## Finding the biaxial strain in the (100) plane that gives TiO2 (P4_2/mnm) the wanted strain normal to the plane

I want to know at which biaxial strain in the (100) plane the strain normal to the plane of TiO2 (P4_2/mnm) comes to -1.42 %, within 0.30 %. To find out, I run PET-OMAD-S calculations in UPET. I can only run the calculation at the following settings: -2.4, -1.2, +1.2 and +2.4 %.

I begin at -2.4 %, which gives 2.94 %. My result is too high at this point. Since a crystal that is stretched in a plane usually gets thinner across it, the next setting should be +1.2 %. It gives -1.54 %. This is within the tolerance, so the search ends here.